### A screen of crystals of space group Fm-3m that contain bromine for a target lattice parameter a

Candidates are calculated one after another until one has a lattice parameter a of 10.4620 Å, within 0.0600 Å. The pool holds 10 crystals of space group Fm-3m that contain bromine. The method is r2SCAN in GPAW. The table gives the known mean atomic mass for every candidate.

| candidate | mean atomic mass (u) |
|---|---|
| Cs3YBr6 | 96.7 |
| Rb2PdBr6 | 84.1 |
| Cs3ScBr6 | 92.3 |
| Rb2SnBr6 | 85.5 |
| Cs3BiBr6 | 108.7 |
| CsTlBr3 | 115.4 |
| Cs2InAgBr6 | 96.8 |
| Cs3InBr6 | 99.3 |
| Cs2AgSbBr6 | 97.5 |
| Cs2YAgBr6 | 94.2 |

Among crystals of space group Fm-3m that contain bromine, a higher mean atomic mass mostly goes with a larger lattice parameter a. This rule comes from earlier results. It is used to pick the next candidate.

The calculation for Cs3InBr6 comes first. Its lattice parameter a is 12.0703 Å. This is above the target. The next candidate should have a lower mean atomic mass. The choice is Rb2PdBr6 (84.1 u), which gives 10.4814 Å. With this result the search is complete after two runs. This crystal is the answer.